In this example we had 9 crystals of space group P4/mmm and wanted to find one with a longitudinal speed of sound of 4.370 km/s, within 0.100 km/s. We calculated the longitudinal speed of sound with PET-OMat-S in UPET 0.3.1, one candidate at a time. The following table shows the mean nearest-neighbour distance for each candidate, taken from earlier calculations.

```
candidate    mean nearest-neighbour distance (Å)
ZrTaC2                                     2.285
NbAlCo2                                    2.525
HfZnPd6                                    2.772
Mn2Al3Co                                   2.537
Ca2TiNiO6                                  2.044
HfAlC2                                     2.214
Fe5Co2PdPt2                                2.570
AlCo6Mo                                    2.517
NaLaPI                                     3.029
```

We used a trend seen in earlier results for crystals of space group P4/mmm: those with a larger mean nearest-neighbour distance mostly had a lower longitudinal speed of sound. This guided which candidate we picked.

Our first calculation was for HfAlC2, which gave 6.583 km/s. The last value was too high, so we looked for a larger mean nearest-neighbour distance. With 2.772 Å, HfZnPd6 fit, and it gave 4.406 km/s. This crystal met the target of 4.370 km/s within the tolerance, so we stopped.